Pressure and the lattice parameter c of YbPd2Pb2 (I4/mmm)

Target: a lattice parameter c of 9.9460 Å ± 0.0100 Å for YbPd2Pb2 (I4/mmm). Setting varied: pressure. Method: PBEsol in VASP. Runs are available only at 0, 1.5, 3 and 4.5 GPa.

The first run, at 0 GPa, gives 10.0101 Å. Because pressure usually shortens the lattice parameters, a value that is too high calls for a move toward 3 GPa. That run gives 9.8659 Å. A straight line through the last two runs reaches the target at about 1.3 GPa. The nearest available setting, 1.5 GPa, gives 9.9400 Å. The search is complete after three runs, since this value is within the tolerance.